Using PBE+D3(BJ) in GPAW, runs on W2Te3Se (P-3m1) are made at several values of pressure until the minimum direct gap comes to 0.75 eV, within 0.01 eV. The accessible settings are limited to 0, 1, 2 and 4 GPa, and the answer is therefore confined to these values.

The series began at 0 GPa, with a result of 0.68 eV. Because the first run was made at the extreme setting and its result was too low, the search can proceed in one direction only. The run at 2 GPa followed and gave 0.77 eV.

With the target between the values at 0 GPa and 2 GPa, the intermediate setting 1 GPa was tried. It gave 0.72 eV. The target of 0.75 eV is bracketed by the results for 1 GPa and 2 GPa, which are neighbours among the available settings. Both miss the tolerance, so no setting is accepted. The result for 2 GPa is the closest, at 0.77 eV. By linear interpolation the target would be reached at about 1.6 GPa.